This search asks which of 11 crystals that contain indium reaches a band gap of 1.27 eV, with a tolerance of 0.20 eV. The calculations use HSE03 in VASP and treat the candidates one by one. Before these calculations, the crystal structures had already been relaxed with a different method, r2SCAN.

To guide the search, we use the mean atomic mass, which is already known for every candidate and is listed in the following table.

| candidate | structure | mean atomic mass (u) |
|---|---|---|
| Al2GaInSb2P2 | Cm | 68 |
| Sc2AlInN4 | Pmm2 | 36 |
| ScInBi2O6 | R3 | 67 |
| GaInAsP3 | P3m1 | 59 |
| Ga3InSb4 | P3m1 | 101 |
| Al2Ga5InAs8 | Cm | 70 |
| InPO4 | I4_1/amd | 35 |
| AlGa2InSb4 | Cm | 96 |
| ScInTe2 | R-3m | 104 |
| InAgW2O8 | P2/c | 60 |
| Y2In3BN6 | Cm | 51 |

Earlier work on crystals that contain indium shows a trend that helps here, since a higher mean atomic mass tends to come with a smaller band gap. Following this trend, we can pick the next candidate more sensibly. For InPO4, the first candidate, the result is 4.87 eV. The result is too high. Following our rule, we turn to AlGa2InSb4, which has a higher mean atomic mass of 96 u, and obtain 0.33 eV. Since the result is too low, the next candidate should have a lower mean atomic mass. Al2Ga5InAs8, at 70 u, gives 1.34 eV. This crystal therefore meets the target of 1.27 eV within the tolerance, and the search stops after three runs.